**Searching crystals that contain tantalum for a target Fermi velocity**

We are looking among 8 crystals that contain tantalum for one with a Fermi velocity of 4.07 ×10⁵ m/s, give or take 0.06 ×10⁵ m/s. Candidates are calculated one by one with AM05 in Elk 10.4.9. Before these calculations, the structures were relaxed with a different method, PBE.

The table gives the mean atomic mass of each candidate, which is known in advance.

```
candidate,structure,mean atomic mass (u)
TaP,WC type,106.0
TaV,R-3m,115.9
TaV,P2_1/m,115.9
TaGe,zinc blende,126.8
TiTaC2,P4/mmm,63.2
TaV,Cmmm,115.9
Ta2Cu,P4/mmm,141.8
TaWN2,Pmm2,98.2
```

For crystals that contain tantalum, earlier results point to a trend: as the mean atomic mass goes up, the Fermi velocity mostly goes down. So a higher mean atomic mass suggests a lower Fermi velocity, and we pick accordingly.

For the first candidate, TaV (R-3m), the Fermi velocity is 3.56 ×10⁵ m/s. The result is below target, so a lower mean atomic mass is called for. TaP has 106.0 u and comes out at 4.09 ×10⁵ m/s. That matches the target of 4.07 ×10⁵ m/s, and the search ends with this crystal.